A search among crystals of space group P-4m2 for a chosen elastic constant C44

We search 10 crystals of space group P-4m2 for a crystal whose elastic constant C44 is 20 GPa to within 2 GPa. Each candidate is calculated separately with PET-OMAD-S, using UPET. Earlier calculations provide the mean nearest-neighbour distance of all candidates, listed here.

| candidate | mean nearest-neighbour distance (Å) |
|---|---|
| Cd3HgS4 | 2.5258 |
| Na2InCuP2 | 2.7072 |
| Ge3Sn | 2.5236 |
| B2AsN | 1.7755 |
| MgZnTe2 | 2.6806 |
| CuInS2 | 2.3346 |
| GaBSb2 | 2.3987 |
| ZnBeS2 | 2.1692 |
| Al2SbAs | 2.5318 |
| Al2AsP | 2.3991 |

For crystals of space group P-4m2, earlier results suggest that the elastic constant C44 is mostly lower where the mean nearest-neighbour distance is larger. We use this as a guide.

Starting with ZnBeS2, we obtain 60 GPa. Because the last result is too high, the next choice is Al2AsP, a crystal with a larger mean nearest-neighbour distance (2.3991 Å). It gives 50 GPa. The value is too high. Al2SbAs, whose mean nearest-neighbour distance is larger at 2.5318 Å, comes next and gives 42 GPa. The result lies above the target, so we pick MgZnTe2, whose mean nearest-neighbour distance of 2.6806 Å is larger. Its result is 21 GPa. That is within the tolerance, so the search ends with this crystal.